We search 11 films that contain indium for an electron affinity of 4.516 eV, allowing 0.030 eV. The electron affinity of each candidate is computed separately with r2SCAN in the unnamed plane-wave code. All crystals entered the calculations in structures previously relaxed with PBE.

The table lists the band gap for each candidate, taken from earlier calculations.

```
candidate           crystal structure    film  band gap (eV)
In5AsP4(100)                     Imm2   6.4 Å           0.92
GaInBAs3(11-20)                  P3m1   5.9 Å           0.37
GaIn4P5(11-20)                    R3m   8.3 Å           1.64
In4SbAs3(11-20)                  P3m1  11.1 Å           0.86
GaIn2As2N(100)                   Imm2   7.8 Å           0.99
AlGa2In2As5(11-20)                R3m   4.2 Å           1.94
In2CO(11-20)                      R3m   3.7 Å           0.63
AlGaIn3As3N2(010)                  Cm   7.8 Å           1.01
In2SbP(11-20)                    P3m1   8.9 Å           1.26
GaIn5As6(010)                      Cm  13.0 Å           0.78
Ga5InAs3P3(10-10)                P31m  12.0 Å           1.53
```

Candidates are chosen using a trend seen in earlier results for films that contain indium. Those with a larger band gap mostly show a smaller electron affinity.

The calculation for In4SbAs3(11-20), the first candidate, yields an electron affinity of 4.184 eV. To raise the value, the next candidate has a smaller band gap. This is In2CO(11-20) at 0.63 eV, giving 4.530 eV. This crystal falls within the tolerance and is therefore the match. The search took two runs.